# Search for the strain along [010] under uniaxial stress at which HfTi7Si8 (Pmmm) reaches a given uniaxial stress

Task: find the strain along [010] under uniaxial stress at which the uniaxial stress of HfTi7Si8 (Pmmm) reaches -1.2 GPa, within 0.3 GPa. Each run calculates the uniaxial stress with PET-MAD-S 1.6 in UPET. Runs are possible only at -1.6, -0.8, +0.8 and +1.6 %.

The first run, at -1.6 %, gives -3.1 GPa. It is known that more stretching needs more tensile stress. As the value so far is too low, +0.8 % is chosen next and yields 1.7 GPa. From a straight line through the last two results, the target lies near -0.65 %. At -0.8 %, the closest available setting, the result is -1.4 GPa. With this result inside the tolerance, the search for -1.2 GPa is complete.

All runs from the steps above are collected here in the order of execution.

| strain (%) | uniaxial stress (GPa) |
|---|---|
| -1.6 | -3.1 |
| 0.8 | 1.7 |
| -0.8 | -1.4 |